### Setting share of In replaced by Ga so that In2S3 (R-3c) has the wanted formation energy

This search concerns In2S3 (R-3c): which share of In replaced by Ga gives a formation energy of -0.478 eV/atom, within 0.001 eV/atom? Each run is a PET-OMat-S calculation in UPET. Only the settings 0, 25, 50, 75 and 100 % are available, so the search is limited to these values.

First setting: 50 %. Result: -0.487 eV/atom. Too low so far. To learn which way to move, we add a run at 100 %, which gives -0.476 eV/atom. The results at 50 % and 100 % enclose the target. Next comes 75 %, between them, which gives -0.478 eV/atom. The value lies within the tolerance of the target, so no further runs are needed.